Tuning the density of In2Au (antifluorite) by varying the biaxial strain in the (001) plane

Using r2SCAN in the unnamed plane-wave code, we searched for the biaxial strain in the (001) plane at which In2Au (antifluorite) has a density of 9.849 g/cm³, within 0.008 g/cm³. Only -0.8, 0, +0.8 and +1.6 % are available as settings for the runs.

Starting at 0 %, we obtain 9.968 g/cm³.

The current result is too high. Because stretching a crystal usually lowers its density, the search moved to +1.6 %, which gave 9.849 g/cm³.

The result is close enough to 9.849 g/cm³, so no further runs were needed.